Calculations with PBEsol in VASP 6.6.1 are used to find the biaxial strain in the (100) plane at which the density of TaPb2BiO6 (C2/m) comes to 10.416 g/cm³, within 0.020 g/cm³. The available runs cover -3, -2, -1 and 0 % and nothing in between.

A first run at 0 % returns 10.055 g/cm³. The value so far is too low. Since stretching a crystal usually lowers its density, the next setting to try is −1 %, which gives 10.182 g/cm³. A linear estimate based on the last two runs lands at about −2.8 %, so the next run uses −3 %, the nearest available setting. It gives 10.420 g/cm³. The value meets the target of 10.416 g/cm³ within the tolerance. The search is complete after three runs.